### Crystals of the Cu3Au type: screening by volume per atom

Which of 13 crystals of the Cu3Au type has a volume per atom of 9.4 Å³, within 1.0 Å³? To answer this, the volume per atom is computed for each candidate in turn, with PBE in VASP.

The mean atomic mass of each candidate is already known and is listed below.

```json
[
  {"candidate": "Sr3Cl", "mean atomic mass (u)": 74.6},
  {"candidate": "BaOs3", "mean atomic mass (u)": 177.0},
  {"candidate": "Sn3Se", "mean atomic mass (u)": 108.8},
  {"candidate": "CdTe3", "mean atomic mass (u)": 123.8},
  {"candidate": "CaH3", "mean atomic mass (u)": 10.8},
  {"candidate": "BaB3", "mean atomic mass (u)": 42.4},
  {"candidate": "KRh3", "mean atomic mass (u)": 87.0},
  {"candidate": "ReBi3", "mean atomic mass (u)": 203.3},
  {"candidate": "Cs3Pr", "mean atomic mass (u)": 134.9},
  {"candidate": "ScIn3", "mean atomic mass (u)": 97.4},
  {"candidate": "Nb3Sn", "mean atomic mass (u)": 99.4},
  {"candidate": "CsBe3", "mean atomic mass (u)": 40.0},
  {"candidate": "Si3S", "mean atomic mass (u)": 29.1}
]
```

The choice was guided by a trend found in earlier results for crystals of the Cu3Au type: where the mean atomic mass is higher, the volume per atom is mostly larger as well. KRh3 is calculated first and gives 17.1 Å³. The value exceeds the target. The next candidate therefore has a lower mean atomic mass: Sr3Cl, at 74.6 u, which gives 47.5 Å³. Sr3Cl does not follow the rule of thumb, as its result lies further from the target. Factors other than the mean atomic mass thus contribute. The search proceeds. To lower the result, a candidate with a lower mean atomic mass is selected: CaH3 (10.8 u), giving 9.9 Å³. Its value lies within the tolerance, and it is thus the crystal sought.